# Finding the biaxial strain in the (001) plane that gives NiPtGe2 (P2_1/m) its wanted strain normal to the plane

The task: find the biaxial strain in the (001) plane that gives NiPtGe2 (P2_1/m) a strain normal to the plane of 0.751 %, within 0.200 %. We use PBEsol in VASP 6.6.1. The available runs use -1.5, -0.75, +0.75 and +1.5 %, and nothing lies in between.

The first run, at +0.75 %, gives -0.859 %. So far the value is too low. We know that a crystal that is stretched in a plane usually gets thinner across it. This points to -1.5 % as the next setting, and it yields 1.821 %. A straight line through the last two runs reaches the target at about -0.60 %. The nearest available setting is -0.75 %, and it gives 0.881 %. This lies within the tolerance, so the search stops after three runs.